At what biaxial strain in the (0001) plane is the minimum direct gap of BeTe (wurtzite) equal to 3.02 eV, within 0.01 eV? WC calculations in FLEUR give the answer. All geometries come from an earlier relaxation with PBEsol. The available settings are -2.25, -1.5, -0.75 and 0 %, and no others can be run.

Starting at 0 % gives 2.76 eV. Starting at the extreme setting left a value that is too low. Every remaining setting lies on one side. The next run uses -1.5 % and gives 2.95 eV. A linear estimate from the last two runs puts the target near -2.05 %. The closest setting, -2.25 %, gives 3.02 eV. That result is close enough to 3.02 eV. The search stops after three runs.